### Searching crystals of four elements for a wanted Debye temperature

The task: among 10 crystals of four elements, find one with a Debye temperature of 305.10 K, within 10.00 K. Each candidate takes a SevenNet-l3i5 calculation in SevenNet, run one after another.

Earlier calculations give the volume per atom of each candidate:

```
candidate	structure	volume per atom (Å³)
Mg4Zn2CdO7	C2/m	10.46
BaSn2PbO6	P4/mmm	14.39
Ba2TiTaO6	P4/mmm	13.75
La2YAg3O6	C2/m	18.88
VAl6GaO12	R3	9.18
RbKMg2F6	Fm-3m	13.71
CuAg2PtSn2	Immm	19.35
Hf3Ti3Si2C4	P3m1	13.45
CoCuAgIr	P3m1	13.96
CoNi2Sn2S2	C2/m	16.45
```

We can use a trend from earlier results: in crystals of four elements, a larger volume per atom usually comes with a lower Debye temperature. We start with Mg4Zn2CdO7. Its Debye temperature comes out as 573.55 K. The result is above the target, so we move to a larger volume per atom. The crystal CoCuAgIr, at 13.96 Å³, gives 308.43 K. This crystal meets the target within the tolerance, and the search ends after two runs.